**Search over biaxial strain in the (100) plane for a chosen density of Li2TaNbO6 (C2)**

At which biaxial strain in the (100) plane does the density of Li2TaNbO6 (C2) come to 5.40 g/cm³, within 0.01 g/cm³? This was answered with PBEsol calculations in VASP 6.6.1. Runs were possible only at -1, -0.5, 0, +0.5 and +1 %.

A first calculation at 0 % returned 5.35 g/cm³.

It is known that stretching a crystal usually lowers its density. Because the current value was too low, -0.5 % was chosen next. It gave 5.40 g/cm³. This was close enough to 5.40 g/cm³ to end the search. In total it took two runs.